Finding the pressure that gives VSi2B (R3m) a chosen mean nearest-neighbour distance

For VSi2B (R3m), the question is which pressure brings the mean nearest-neighbour distance to 2.1844 Å within 0.0010 Å. Calculations with PBEsol in GPAW were used to find out. In practice, runs were possible at the following settings and no others: 0, 2, 4 and 8 GPa.

A first run was made at 2 GPa, and the result is 2.2062 Å.

It is known that pressure usually brings the atoms closer together. As the result up to this point was too high, this pointed towards 8 GPa, which gave 2.1843 Å. This lies close enough to the target of 2.1844 Å, and the search was therefore stopped after two runs.